For TiPd3 (Cu3Au type), the strain along [001] under uniaxial stress giving a uniaxial stress of 1.46 GPa (within 0.20 GPa) is determined by SevenNet-0 calculations in SevenNet 0.13.0. Runs can be made at -1.6, -0.8, +0.8 and +1.6 % and at no other settings.

A first run at -1.6 % gives -1.55 GPa. The value so far is too low. Since more stretching needs more tensile stress, the next setting is -0.8 %, which gives -0.78 GPa. The last two runs, joined by a straight line, point to about +1.53 %. The nearest setting, +1.6 %, gives 1.60 GPa. This is within tolerance of the target, 1.46 GPa, and the search ends after three runs.